Task: among 14 crystals that contain magnesium, find one whose band gap is 1.73 eV, within 0.10 eV. Candidates are computed one after another. We use r2SCAN in VASP 6.6.1. A separate relaxation with PBE gave the crystal structures. We already know the mean atomic mass of every candidate. The table lists these values.

\begin{tabular}{lrr}
\hline
candidate & structure & mean atomic mass (u) \\
\hline
Mg2Sn2TeSe2S & Pmmm & 75.45 \\
MgCd5Se3S3 & P3m1 & 76.62 \\
MgZnGe2O6 & Pmc2\_1 & 33.09 \\
Mg2Zn3O5 & I-4m2 & 32.47 \\
MgZn2O3 & P3m1 & 33.84 \\
MgVAs2 & P6\_3/mmc & 56.27 \\
MgZnCd6Se5S3 & Cm & 78.45 \\
Mg3BeO4 & Cm & 18.24 \\
Mg2CdSb2 & P-3m1 & 80.91 \\
SrMg2 & I4/mmm & 45.41 \\
Mg3PbS4 & R3m & 51.04 \\
MgTaHg6 & P-6m2 & 176.10 \\
MgZnCdO3 & Cm & 41.68 \\
MgAuP & Pnma & 84.08 \\
\hline
\end{tabular}

We limit the rule to crystals that contain magnesium. For these, earlier results show that a higher mean atomic mass mostly means a smaller band gap. The next candidate is chosen accordingly.

We start with MgCd5Se3S3. The result is 1.29 eV. Too low. The next candidate needs a lower mean atomic mass. We take MgVAs2, at 56.27 u. The result is 0.00 eV. The value for MgVAs2 moved further from the target. The tendency with mean atomic mass does not hold here. The search proceeds. Since the result is too low, the next candidate should have a lower mean atomic mass. We choose Mg3BeO4, with 18.24 u, and obtain 4.42 eV. A linear estimate asks for a mean atomic mass of about 41.38 u. Of the remaining crystals, MgZnCdO3 is nearest, with 41.68 u. This gives 1.38 eV. The last two results define a straight line. It reaches the target at a mean atomic mass of roughly 38.98 u. The nearest candidate left is MgZn2O3, at 33.84 u, which gives 1.70 eV. The result meets 1.73 eV. So this crystal is the answer.